This section finds, by MEAM calculations in LAMMPS, the share of Si replaced by C at which the shear modulus of Si (diamond) comes within 10 GPa of 297 GPa. Calculations are available only at 0, 12.5, 50 and 100 %.

At 0 %, the calculation yields 65 GPa. The value from the first run, taken at the outermost setting, was too low. This left one side of the range open, and 50 % was tried next, with the result 131 GPa.

The value moved toward the target without reaching it, so the setting is taken further, to 100 %. Result: 291 GPa. This satisfies the tolerance for the target value 297 GPa, and the search ends after three runs.